For ZrHfO4 (P4/mmm) I look for the pressure that brings the band gap to 5.436 eV, give or take 0.008 eV, using HSE06@PBE in GPAW. Before these calculations I had relaxed all crystal structures with PBEsol. My calculations are restricted to 0, 5, 10 and 15 GPa, so the answer has to come from those runs.

First run at 0 GPa: 5.321 eV.

The first run already sat at an end of the available settings and gave a value that is too low. Only one direction is left to try. I took 10 GPa, which gives 5.433 eV.

This is close enough to 5.436 eV, and the search ends.